### How the biaxial strain in the (11-20) plane must be set to reach the wanted minimum direct gap in MgZnO2 (P3m1)

Which biaxial strain in the (11-20) plane gives MgZnO2 (P3m1) a minimum direct gap of 1.72 eV, within 0.01 eV? Runs with LDA in SIESTA settle this. The runs are restricted to 0, +1, +2 and +3 %, and no other settings are available.

At 0 % the result is 1.94 eV.

The first run, at the outermost setting, gave a value that is too high. With that, the search can only move in one direction. Next comes +2 %, with a result of 1.79 eV.

A linear estimate from the last two runs puts the target near +2.9 %. We take the closest setting, +3 %, and obtain 1.72 eV.

This falls within the tolerance, which ends the search.